Goal: find, among 8 crystals of space group P4/mbm, a crystal with a density of 4.8 g/cm³, within 0.4 g/cm³. We run PBEsol in the unnamed plane-wave code on one candidate at a time. We start from the mean atomic mass of each candidate, which is already known:

| candidate | mean atomic mass (u) |
|---|---|
| AlPt3 | 153 |
| Hf3Si2 | 118 |
| LiTaO3 | 47 |
| CsSnI3 | 126 |
| YB2C2 | 27 |
| V2Ga5 | 64 |
| Zr3Si2 | 66 |
| W3Si2 | 122 |

In crystals of space group P4/mbm, the trend from earlier results is that the density is mostly higher where the mean atomic mass is higher. We'll let that guide the choice.

We start with LiTaO3, and its density comes out at 6.9 g/cm³. The value being too high, the search turns to YB2C2, which has a lower mean atomic mass (27 u). Its calculated value is 4.5 g/cm³. So this is the crystal we were looking for.